We want the maximum zone-centre phonon frequency without LO shift of AlNiCu2 (F-43m) to be 323.43 cm⁻¹, within 1.00 cm⁻¹. The question is which pressure gives this. Calculations with PET-MAD-S 1.6 in UPET answer it. The allowed settings are 0, 1.5, 3 and 6 GPa. We cannot run a calculation at any other setting.

We start at 0 GPa. The result is 317.29 cm⁻¹.

The first run used a setting at one end of the range, and its value is too low. Only settings on one side remain. The next run uses 3 GPa. It gives 328.43 cm⁻¹.

Draw a straight line through the last two results. It meets the target near 1.7 GPa. We run at 1.5 GPa, the closest setting. The result is 322.97 cm⁻¹.

That is within the tolerance, and no further run is needed.